Searching among crystals that contain tin for a prescribed minimum direct gap

This search targets a minimum direct gap of 1.7 eV, within 0.1 eV, among 10 crystals that contain tin. Each candidate is calculated separately with r2SCAN in VASP 6.6.1. The crystal structures were relaxed beforehand with PBEsol. The table lists each candidate with its known mean atomic mass.

```
candidate  structure  mean atomic mass (u)
ZnAl2SnN4         Pm                 36.76
Zr2HfSnO8        I-4                 50.64
HfGe2SnO8        I-4                 47.54
Sn3PbO8         Cmmm                 57.61
SnPb3Te4      P4/mmm                156.34
HfSn2O6       I4/mmm                 56.88
Sc2SnO5         Cmcm                 36.08
HfZn2SnO6     P2_1/c                 52.40
Si2GeSnO8       Cmm2                 31.29
Ca2TiSnO6       I4/m                 34.27
```

Prior data on crystals that contain tin link a higher mean atomic mass with a smaller minimum direct gap in most cases. This relation directs the search.

First, Sc2SnO5 is calculated, yielding 4.3 eV.

Too high: the next candidate needs a higher mean atomic mass. Sn3PbO8, at 57.61 u, yields 0.7 eV.

From a straight line through the latest two points, the target corresponds to a mean atomic mass of about 51.63 u. We calculate HfZn2SnO6 (52.40 u), the closest match, and obtain 3.1 eV.

The result exceeds the target. We turn to HfSn2O6, whose mean atomic mass is higher at 56.88 u, and obtain 1.7 eV.

After four runs, this crystal is identified as the one sought.